Screening crystals that contain aluminium for a given transverse speed of sound

Using MACE-MPA-0 in MACE, we calculate the transverse speed of sound of 11 crystals that contain aluminium one by one until a value of 4.037 km/s, within 0.050 km/s, is found. The volume per atom of each candidate is known from earlier calculations and is listed below.

```json
[
  {"candidate": "AlInO3", "structure": "Cm", "volume per atom (Å³)": 11.7},
  {"candidate": "Hf4Al6CuAu", "structure": "C2/m", "volume per atom (Å³)": 17.2},
  {"candidate": "Al2Ga3AsP4", "structure": "Cm", "volume per atom (Å³)": 21.3},
  {"candidate": "Al3In2As4N", "structure": "Cm", "volume per atom (Å³)": 22.6},
  {"candidate": "RbHf2AlO6", "structure": "P4/mmm", "volume per atom (Å³)": 14.6},
  {"candidate": "Mg2Al3GaO8", "structure": "Cm", "volume per atom (Å³)": 10.3},
  {"candidate": "AlRhRu", "structure": "P3m1", "volume per atom (Å³)": 14.1},
  {"candidate": "AlGaPN", "structure": "Cm", "volume per atom (Å³)": 15.4},
  {"candidate": "ZnAl3GaCdO8", "structure": "R3m", "volume per atom (Å³)": 10.5},
  {"candidate": "Al3Ga2InP6", "structure": "P31m", "volume per atom (Å³)": 21.8},
  {"candidate": "AlCdS2Cl", "structure": "P2/m", "volume per atom (Å³)": 23.9}
]
```

Earlier results for crystals that contain aluminium show that those with a larger volume per atom mostly have a lower transverse speed of sound. This guides the choice of candidates. We start with Al3Ga2InP6, which gives 3.547 km/s. Since the result falls short of the target, the next candidate has a smaller volume per atom. This is Hf4Al6CuAu (17.2 Å³), which gives 3.025 km/s. Contrary to the rule of thumb, Hf4Al6CuAu moved the result away from the target. The volume per atom thus does not determine the outcome alone, and the search goes on. To raise the result, we select Mg2Al3GaO8, with a smaller volume per atom of 10.3 Å³. Its value is 4.022 km/s. This crystal meets the target, and no further candidates are examined.